Which biaxial strain in the (10-10) plane gives AlN (wurtzite) the density I wanted

To find the biaxial strain in the (10-10) plane that brings the density of AlN (wurtzite) to 3.218 g/cm³ (within 0.005 g/cm³), I ran a series of CHGNet 0.3.0+D3(BJ) calculations in the chgnet package. I can only run the calculations at -1.6, -0.8, 0, +0.8 and +1.6 %, so the answer has to come from one of those settings.

At 0 % the first calculation gives 3.275 g/cm³. The result so far is too high, and stretching a crystal usually lowers its density. That points to +1.6 %, and the run there gave 3.220 g/cm³. This is close enough to 3.218 g/cm³, so no further runs were needed.